# Finding the biaxial strain in the (001) plane that gives Sr2AsF (P4/mmm) its wanted mean nearest-neighbour distance

The aim is to find the biaxial strain in the (001) plane at which Sr2AsF (P4/mmm) attains a mean nearest-neighbour distance of 2.70 Å, to within 0.01 Å. Calculations with SevenNet-l3i5 in SevenNet 0.13.0 provide the answer. Only the settings -3, -2, -1 and 0 % enter the calculations, so the answer must come from among them.

Starting at 0 %, we find 2.72 Å. The search now has a value that is too high. Because stretching a crystal usually moves its atoms apart, it turns to -1 %, and this run produces 2.70 Å. This is within the tolerance of the target value, so the search ends.